# The lattice parameter a of Ba2CaTeO6 (Fm-3m) and the pressure needed to hit the target

I wanted to find the pressure at which Ba2CaTeO6 (Fm-3m) has a lattice parameter a of 8.3932 Å (tolerance 0.0100 Å), so I ran VASP with PBEsol at several settings. I can't choose the setting freely. The runs can be done at 0, 3, 6 and 12 GPa and at no other values.

My first run, at 12 GPa, gave 8.1643 Å. The last result was too low, and since pressure usually shortens the lattice parameters, 3 GPa was the sensible next setting. That run gave 8.3289 Å. Following a straight line through the last two results, I expected the target near -0.5 GPa. So I tried 0 GPa, the nearest setting, and got 8.3967 Å. Close enough to the target, so I stopped here.